Which of 11 crystals that contain cobalt has a mean nearest-neighbour distance of 2.0313 Å, within 0.0100 Å? The mean nearest-neighbour distance is calculated for one candidate at a time with MACE-MPA-0 in MACE.

For every candidate, the mean atomic mass is already known. It is listed in the table below.

| candidate | mean atomic mass (u) |
|---|---|
| Al2CoRh (Imm2) | 54 |
| TiCo6AgC2 (P4/mmm) | 53 |
| MnCoRh6 (P-6m2) | 91 |
| Co3CuTe4 (P2/m) | 94 |
| MnCo2Ge (Heusler) | 61 |
| TiTaCo8Cu2 (R3m) | 69 |
| CoNi2Pt3Si3 (P3m1) | 94 |
| TaCo3Ru2 (P3m1) | 93 |
| LuCo2 (cubic Laves) | 98 |
| CoNiPdRu (Pmmm) | 81 |
| Co4Ni3 (I4/mmm) | 59 |

Earlier results for crystals that contain cobalt show that those with a higher mean atomic mass mostly have a larger mean nearest-neighbour distance. This rule guides the choice of the next candidate.

We start with MnCo2Ge, which gives 2.4842 Å. To lower the result, we choose a lower mean atomic mass. The candidate TiCo6AgC2 (53 u) gives 2.0322 Å. No further crystals need to be checked, because this result is within the tolerance. This crystal is the one that was looked for.